At which strain along [110] under uniaxial stress does the mean nearest-neighbour distance of LuGa5Co (P4/mmm) reach 2.6057 Å, within 0.0009 Å? Calculations with MACE-MPA-0 in MACE answer this. No setting other than -1.6, -0.8, 0, +0.8 and +1.6 % can be run.

Starting at +1.6 %, we obtain 2.6097 Å. The current value is too high. Stretching a crystal usually moves its atoms apart, so +0.8 % is the next choice, and it gives 2.6062 Å. This lies close enough to the target of 2.6057 Å, and the search is complete after two runs.